This section finds the pressure giving InN (rock salt) a volume per atom of 12.653 Å³, within 0.040 Å³, using TPSS calculations in VASP 6.6.1. Calculations are available only at 0, 3, 6 and 12 GPa.

At 0 GPa, the first calculation yields 12.865 Å³. Value so far: too high. Physically, pressure lowers the volume per atom. The search therefore moves to 3 GPa, with the result 12.653 Å³. The result matches 12.653 Å³ within the tolerance. The search ends after two runs.